For 12 crystals of space group P3m1 that contain selenium, the question is which one has a lattice parameter a of 4.0997 Å within 0.0500 Å. Runs use optB88-vdW with VASP, one crystal at a time. Each candidate with its known mean atomic mass:

```
candidate   mean atomic mass (u)
InAuSe2                    117.4
Hg3Te2Se                   156.0
Hf2SeS3                     88.7
Ga4TeSeS2                   68.7
SnSeS                       76.6
GeSeS                       61.2
SnPb5TeSe5                 139.8
Zn5SnTeSe5                  80.7
Mo2SeS3                     61.2
MoSeS                       69.0
SiSeS                       46.4
GeBi3SbSe7                 114.5
```

Within crystals of space group P3m1 that contain selenium, earlier data link a higher mean atomic mass with a larger lattice parameter a in most cases. This guides the choice, and the rule is not applied beyond crystals of space group P3m1 that contain selenium.

1. Starting with InAuSe2, the calculated lattice parameter a is 4.3715 Å.
2. The next candidate, Zn5SnTeSe5, has a lower mean atomic mass of 80.7 u and gives 4.0989 Å.

The value lies within the tolerance, so this crystal is the answer to the search.